**Which biaxial strain in the (001) plane yields the wanted band gap in MgZn2Te3 (Imm2)**

Which biaxial strain in the (001) plane gives MgZn2Te3 (Imm2) a band gap of 1.96 eV? A deviation of up to 0.01 eV is accepted. The band gap is calculated with r2SCAN in VASP. The choice of setting is limited to 0, +1, +2 and +3 %.

The first run, at 0 %, gives 2.12 eV. The result is too high, and the first run sat at the edge of the range. So only one direction is left. Running +1 % gives 2.05 eV. A straight line through the last two runs reaches the target near +2.3 %. The nearest available setting is +2 %, which gives 1.96 eV. Close enough to the target of 1.96 eV. The search ends after three runs.